The question is at which biaxial strain in the (0001) plane the minimum direct gap of WMoSeS3 (P3m1) reaches 1.77 eV, within 0.04 eV. We answer it with GFN1-xTB calculations in tblite. The settings we can actually compute are -3, -1.5, 0, +1.5 and +3 %, and no others.

Starting from 0 %, we obtain 1.59 eV. That is too low. One run does not tell us which way to go, so we try −3 % next and get 1.97 eV.

Fit a straight line to the last two results and the target lands at roughly −1.4 %. At −1.5 %, the nearest setting, we get 1.79 eV. That lands within the tolerance around the target 1.77 eV, and we stop.